The task in this entry is to find the thickness of a film with (010) faces at which the electron affinity of HfO2 (Pnma) comes to 2.33 eV, with a tolerance of 0.03 eV. I use HSE06 in the unnamed code. Only the settings 4.9, 6.6, 8.2 and 9.9 Å are open to calculation.

The first run, at 6.6 Å, gives 2.41 eV.

Too high. To find the direction I need a second point, and at 4.9 Å I obtain 2.33 eV. The result falls inside the tolerance, and I stop the search at this point.